**Screening crystals of three elements for a target band gap**

Goal: one of 13 crystals of three elements with a band gap of 4.180 eV, within 0.200 eV. Candidates are calculated singly with r2SCAN+rVV10 in VASP. Before these calculations, I relaxed the crystal structures with PBEsol.

For every candidate, the mean atomic mass is known in advance and given below.

```
candidate  structure  mean atomic mass (u)
K2NaN9          C2/m                  18.9
HfSi3O8         Immm                  32.6
ScAlO3           R32                  24.0
TlFeCo2      Heusler                  94.5
RuPbAs2          R3m                 114.5
GdScO3          P3m1                  50.0
Co2Rh2Ru      I4/mmm                  85.0
Si3Ge2Sn        P3m1                  58.0
LuTaO4      I4_1/amd                  70.0
LiTaO3           R3c                  47.2
AlCu2Ag2        I4mm                  74.0
InAlSb2          R3m                  96.3
MnZn2Au       P4/mmm                  95.7
```

The choice follows what earlier results show for crystals of three elements, namely that the band gap tends to fall as the mean atomic mass rises.

The first candidate is AlCu2Ag2, with a band gap of 0.000 eV.

Too low, so I move to a lower mean atomic mass and pick K2NaN9 (18.9 u). The result is 4.604 eV.

Linear estimate from the last two runs: a mean atomic mass of about 24.0 u. Of those left, ScAlO3 (24.0 u) is nearest and gives 5.012 eV.

The rule of thumb fails for ScAlO3: its result is further from the target. So the mean atomic mass does not settle it, and I keep searching. Since we are above the target, the next candidate should have a higher mean atomic mass. We choose HfSi3O8, whose mean atomic mass is 32.6 u, and get 4.255 eV.

With this crystal the search is complete after four runs.